# Screening crystals that contain lead by elastic constant C44

To identify, among 11 crystals that contain lead, a crystal with an elastic constant C44 of 51.51 GPa to within 3.00 GPa, PET-OMat-S calculations in UPET 0.3.1 are carried out for one candidate after another.

From earlier work, the mean nearest-neighbour distance is available for each of the candidates, and is collected in the following table.

| candidate | structure | mean nearest-neighbour distance (Å) |
|---|---|---|
| PtPb2 | I4/mcm | 2.9942 |
| MgPbTeSe | P3m1 | 2.7485 |
| CdPbSeS | P4/mmm | 2.9231 |
| GePbC2 | P6_3mc | 2.0685 |
| Cr3Mo3Pb2 | R32 | 2.6063 |
| FeRu2Pb | Heusler | 2.7425 |
| Cs2CdPbBr5Cl | P4/mmm | 3.0650 |
| AuPb | NiAs type | 2.9828 |
| Fe2Co4GePb | P4/mmm | 2.5129 |
| CoCu2PbSe4 | I-42m | 2.4187 |
| PbTiO3 | cubic perovskite | 2.1499 |

The choice is guided by earlier results for crystals that contain lead, in which the elastic constant C44 is mostly lower where the mean nearest-neighbour distance is larger.

First in line is PbTiO3, with a calculated elastic constant C44 of 95.48 GPa.

This is too high, so a crystal with a larger mean nearest-neighbour distance is taken next: Cr3Mo3Pb2, whose mean nearest-neighbour distance is 2.6063 Å. It gives 51.38 GPa.

This crystal therefore meets the requirement, and the search is complete.